This entry searches 11 crystals of space group R-3m that contain sulfur for a density of 3.324 g/cm³, allowing a deviation of 0.100 g/cm³. Each candidate is calculated separately with PBEsol in CP2K.

The following table gives the mean atomic mass of every candidate, which is available beforehand:

```
candidate  mean atomic mass (u)
In2TeS                     97.3
RbLaS2                     72.1
ZnPb3S4                   101.9
YTlS2                      89.4
LiYS2                      40.0
LaCuS2                     66.6
PbSnS2                     97.5
NaYS2                      44.0
KYS2                       48.0
MnS                        43.5
Mn2SeS                     55.2
```

Within crystals of space group R-3m that contain sulfur, earlier calculations show that a higher density mostly accompanies a higher mean atomic mass. Candidates are chosen with this in mind.

Mn2SeS is calculated first and gives 5.211 g/cm³.

Since the value is too high, LiYS2 is calculated next, its mean atomic mass (40.0 u) being lower. The result is 3.364 g/cm³.

This crystal therefore meets the requirement, and the search ends.